# Searching among crystals that contain potassium for a prescribed band gap

Which of 12 crystals that contain potassium attains a band gap of 3.084 eV, within a tolerance of 0.200 eV? Candidates are calculated in turn, at the PBEsol level in ABINIT 10.8.3. The mean atomic mass is already known for every candidate and is listed in the following table.

```json
[
  {"candidate": "RbKIBr (P4/mmm)", "mean atomic mass (u)": 82.8},
  {"candidate": "KH2ClO (Cmcm)", "mean atomic mass (u)": 18.5},
  {"candidate": "KGaTeO (Pmm2)", "mean atomic mass (u)": 63.1},
  {"candidate": "KNaGa2O4 (C2/m)", "mean atomic mass (u)": 33.2},
  {"candidate": "K2ZrRuO6 (Fm-3m)", "mean atomic mass (u)": 36.6},
  {"candidate": "K2OsBr6 (Fm-3m)", "mean atomic mass (u)": 83.1},
  {"candidate": "KIO3 (P2_1/m)", "mean atomic mass (u)": 42.8},
  {"candidate": "KNaNb2O6 (R3)", "mean atomic mass (u)": 34.4},
  {"candidate": "K2In2TeSO2 (Pmm2)", "mean atomic mass (u)": 62.4},
  {"candidate": "Rb2KNbO8 (I-42m)", "mean atomic mass (u)": 35.9},
  {"candidate": "KBe2BO3F2 (R-3c)", "mean atomic mass (u)": 17.1},
  {"candidate": "K2ZnO2 (Immm)", "mean atomic mass (u)": 35.1}
]
```

Which candidate to try is decided with reference to crystals that contain potassium, for which earlier work shows that a higher mean atomic mass is mostly accompanied by a smaller band gap. First in line is KGaTeO, with a calculated band gap of 0.000 eV. To raise the result, a candidate with a lower mean atomic mass is needed, and KNaGa2O4 (33.2 u) is calculated next, giving 3.035 eV. The target of 3.084 eV is reached by KNaGa2O4, at 3.035 eV, after two runs in all.